# Dependence of the minimum direct gap of BP (zinc blende) on pressure

This section determines, by G0W0@PBE calculations in ABINIT 10.8.3, the pressure for which the minimum direct gap of BP (zinc blende) is 4.32 eV, within 0.01 eV. The crystal structures were relaxed beforehand with PBEsol, a different method from the one used for these values. No settings other than 0, 3, 6 and 12 GPa are accessible to calculation.

The first run, at 12 GPa, gives 4.37 eV. At the limit of the range the value obtained was higher than required. The search therefore moves inward to 6 GPa, for which the calculation gives 4.32 eV. This satisfies the tolerance. In total the search comprised two runs.